So, for WS2 (P6_3/mmc): which pressure brings its band gap to 0.70 eV, to within 0.01 eV? We'll work it out with PBE, using GPAW. For the structures, we started from ones relaxed with PBE+D3(BJ). Keep in mind that the choices are 0, 1, 2 and 3 GPa. We can't do a run at any other setting.

The first run, at 0 GPa, gives 0.88 eV. Too high on the first try, and that was at the end of the range, so there is nothing further in that direction. We go to 2 GPa, which comes out at 0.74 eV. A straight line through the last two runs hits the target at about 2.6 GPa. The nearest setting we can use is 3 GPa, which gives 0.69 eV. So we're within the tolerance, and that ends the search.